Finding the pressure that brings MgZnO2 (P-6m2) to a chosen basal-plane lattice thermal conductivity at 300 K

This search asks which pressure gives MgZnO2 (P-6m2) a basal-plane lattice thermal conductivity at 300 K of 21.9 W/(m K), to within 0.2 W/(m K). Each step is a PET-OMat-S calculation in UPET 0.3.1. Only the settings 0, 1.5, 3 and 4.5 GPa are available for calculation.

The search opens at 0 GPa with a result of 19.3 W/(m K). No setting lies past the first one, and that first run gives a value that is too low. The search therefore turns to the remaining side and tries 1.5 GPa, which produces 20.6 W/(m K). Fitting a straight line to the last two runs, we expect the target at about 3.0 GPa. The run at 3 GPa, the nearest setting, returns 22.0 W/(m K). That meets the target of 21.9 W/(m K) within the tolerance, so no further runs are needed.